For AlB3N4 (Amm2), find the pressure that gives a band gap of 2.386 eV, within 0.008 eV. Method rVV10, program unnamed. The settings are limited to 0, 0.5, 1, 1.5 and 2 GPa.

Run 1, at 0.5 GPa, gives 2.409 eV.

The result is too high. To find the direction, a run at 1.5 GPa follows: 2.336 eV.

A straight line through the last two results points to about 0.82 GPa. 1 GPa is the nearest setting and gives 2.371 eV.

0.5 GPa and 1 GPa are neighbouring settings, and the target of 2.386 eV falls between their results, yet neither result is within tolerance. The search ends without a match. The closest result is 2.371 eV, for 1 GPa. Linear interpolation puts the target at about 0.80 GPa.